### Finding a wanted effective electron mass among crystals of space group P2

Among 11 crystals of space group P2, one with an effective electron mass of 0.74 mₑ is sought. The tolerance is 0.05 mₑ. Candidates are calculated one after the other with LDA in SIESTA. The minimum direct gap of every candidate is known from earlier calculations. It is listed below.

\begin{tabular}{lr}
\hline
candidate & minimum direct gap (eV) \\
\hline
AuMo2SbO8 & 0.78 \\
SiSnPbO6 & 1.61 \\
InCuW2O8 & 0.76 \\
SiSnCO6 & 2.79 \\
SiGeSnO6 & 2.91 \\
ZrHfTiSiO8 & 2.65 \\
AuW2SbO8 & 1.35 \\
HfSiSnO6 & 3.55 \\
MgZnMo2O8 & 2.32 \\
AlCuW2O8 & 0.87 \\
MgZnW2O8 & 3.12 \\
\hline
\end{tabular}

Earlier results for crystals of space group P2 show a trend. Those with a larger minimum direct gap mostly have a smaller effective electron mass. This guides the choice. The rule applies only to crystals of space group P2. A first calculation for ZrHfTiSiO8 gives 0.92 mₑ. The result is too high. Next comes SiGeSnO6, with a larger minimum direct gap of 2.91 eV. Its value is 0.49 mₑ. The last two results suggest, on a straight line, a minimum direct gap of about 2.76 eV. The nearest candidate still open is SiSnCO6 (2.79 eV). Its result is 0.71 mₑ. It matches the target of 0.74 mₑ. The search stops after three runs.